The task is to find, among 10 point defects in crystals that contain arsenic, a crystal whose change in volume per atom is 1.3 % within 0.2 %. The calculations use PET-MAD-S 1.6 in UPET. They are done one candidate at a time. The following table lists the distance to the site's neighbours of the candidates. All values come from earlier calculations.

```
candidate	crystal structure	defect	mean distance to neighbours (Å)
GaAlAs2	Cm	S-doped, cell of 32 atoms	2.486
Al2Ga3As2P3	Cm	16.7% Mg	2.512
TaNbAsP	Imm2	11.1% Sn	2.707
AlGaInAsP2	Cm	Te-doped, cell of 36 atoms	2.730
ZrHfSbAs	P6_3mc	Ta-doped, cell of 32 atoms	2.766
Ga3Sb2As	P3m1	P-doped, cell of 24 atoms	2.425
TaNb3AsP3	Pmm2	16.7% S	2.541
Al3As2P	I-4m2	N-doped, cell of 30 atoms	2.015
Ga3In3As4P2	C222	C-doped, cell of 24 atoms	2.141
AlIn2As3	I-4m2	Ga-doped, cell of 30 atoms	2.496
```

Earlier results for point defects in crystals that contain arsenic show a trend. Those with a larger distance to the site's neighbours mostly have a larger change in volume per atom. We use this to guide the choice.

The first candidate is C-doped Ga3In3As4P2. Its change in volume per atom comes out as -3.9 %.

We are below the target. We pick a crystal with a larger distance to the site's neighbours. That is TaNbAsP with 11.1% Sn, with 2.707 Å, and it gives 1.3 %.

This is the crystal we wanted. No further candidates are needed.